### A target volume per atom in crystals of space group R-3m

Take 9 crystals of space group R-3m. We're looking for a volume per atom of 14.573 Å³, to within 0.500 Å³. We compute one candidate at a time, with PET-OMAD-S in UPET.

We don't have to calculate the mean atomic mass. It's already known for every candidate:

```
candidate  mean atomic mass (u)
TaV2B6                     38.6
NaYO2                      36.0
LiCoSe2                    56.0
LiBiSe2                    93.5
Y3InN4                     54.7
PtIr                      193.7
MgB12C2                    11.9
AuAsO2                     76.0
AlIn                       70.9
```

Earlier results for crystals of space group R-3m show a pattern. Those with a higher mean atomic mass mostly have a larger volume per atom. We use that to pick the next candidate. Let's begin with MgB12C2. We get 7.703 Å³. That's below the target. We go for a higher mean atomic mass: AuAsO2, with 76.0 u. Result: 14.264 Å³. That is within the tolerance of the target. So we have found it, after two runs.